Finding the pressure that gives TaNb4N5 (R-3m) the density we want

This example shows how to search for the pressure that brings the density of TaNb4N5 (R-3m) to 9.521 g/cm³, within 0.020 g/cm³. Each run is an r2SCAN+rVV10 calculation in VASP. You cannot pick any setting you like, though. A run can be carried out at 0, 4, 8, 12 and 16 GPa only.

A first run at 0 GPa returns 9.480 g/cm³. At the moment the value is too low. It helps to recall that pressure raises the density. Following this, we choose 8 GPa, and the result is 9.703 g/cm³. Since the target falls between the values at 0 GPa and 8 GPa, the next run is at 4 GPa, in between. This gives 9.595 g/cm³. The search stops here without a setting that works. For 0 GPa and 4 GPa, which sit side by side among the available settings, the results lie either side of 9.521 g/cm³ but both fall outside the tolerance. The better of the two is 0 GPa, at 9.480 g/cm³. A straight line between them crosses the target at about 1.4 GPa.